Using the pressure to reach a given minimum direct gap for Si2GeSnO8 (Cmmm)

Using CP2K with PBEsol, we search for the pressure at which the minimum direct gap of Si2GeSnO8 (Cmmm) equals 2.765 eV within 0.050 eV. Calculations can only be run at the following settings: 0, 5, 10, 15 and 20 GPa.

Starting at 0 GPa, we obtain 2.317 eV. At the extreme setting the value is too low. With no setting further out to try, the search has to continue on the opposite side, and 5 GPa is the next candidate. Its result is 2.562 eV. A linear estimate from the last two runs puts the target at about 9.1 GPa. The nearest setting we can use is 10 GPa, giving 2.795 eV. As this falls within the tolerance, we stop the search, having made three runs in total.